Matching a required Fermi velocity across crystals that contain carbon

We sought to identify which of 8 crystals that contain carbon has a Fermi velocity of 4.04 ×10⁵ m/s, to within 0.10 ×10⁵ m/s, by calculating the Fermi velocity of one candidate at a time with RPBE in SIESTA 5.4.2.

For reference, the previously calculated volume per atom of each candidate is given in the table.

| candidate | volume per atom (Å³) |
|---|---|
| NbSiC2 (P-4m2) | 12.8 |
| HfNbC2 (P4/mmm) | 12.1 |
| Ti2SiC (R-3m) | 13.4 |
| ZrHfCN (P3m1) | 12.7 |
| TiC (rock salt) | 10.4 |
| NbC (rock salt) | 11.4 |
| TaNbC (R3m) | 14.4 |
| HfTaC (R3m) | 15.4 |

Earlier data for crystals that contain carbon suggest that the volume per atom and the Fermi velocity vary in opposite directions: where the volume per atom is larger, the Fermi velocity is mostly lower. The choice of candidates followed this pattern.

NbC was calculated first, with a Fermi velocity of 7.94 ×10⁵ m/s.

With the result above the target, the search moved to HfTaC, whose volume per atom is larger at 15.4 Å³, and obtained 4.04 ×10⁵ m/s.

As the value lies within the tolerance, this is the crystal sought, found after two runs.